The aim is to find the biaxial strain in its plane at which the work function of WMoTe4 (single layer) reaches 4.250 eV, within 0.010 eV. Calculations with PBE in CP2K 2026.2 are used to answer this. The crystal structures were relaxed beforehand with PBEsol. Because the runs were restricted to -1.5, -0.75, 0, +0.75 and +1.5 %, intermediate settings are not considered here.

At +0.75 %, the initial calculation yields 4.355 eV. This is above the target, and a single run does not show in which direction to move, so a second run is made at +1.5 %. It gives 4.404 eV.

From a straight line through the latest two points, the target is expected at about −0.86 %. The next run therefore uses −0.75 %, the closest available setting, and yields 4.252 eV. The result is close enough to the target value of 4.250 eV, so the search ends after three runs.